In this exercise, the strain along [010] under uniaxial stress is varied until the volume per atom of RuAs2 (Pnnm) lies within 0.020 Å³ of 17.247 Å³. The volume per atom is calculated with PBE+SOC in the unnamed plane-wave code. Keep in mind that calculations are possible at -1.5, -0.75, 0, +0.75 and +1.5 % only.

The first run, at 0 %, gives 17.168 Å³.

So far the result is too low, and it is known that stretching a crystal usually gives it more volume. The search therefore continues with +0.75 % and obtains 17.253 Å³.

That is close enough to 17.247 Å³ to lie within the tolerance, so the search stops after two runs.